The task is to find the biaxial strain in the (100) plane that brings the volume per atom of W5Si2Ge (Ima2) to 14.43 Å³ within 0.03 Å³. To this end, calculations were performed with PBEsol in VASP. It should be noted that results can be obtained only at -1.2, 0, +1.2 and +2.4 %.

The initial run was made at +1.2 % and produced 14.66 Å³.

It is established that stretching a crystal usually gives it more volume. Given that the value so far is too high, the next setting to examine is 0 %, and its result is 14.44 Å³.

The search is therefore complete, having required two runs in total.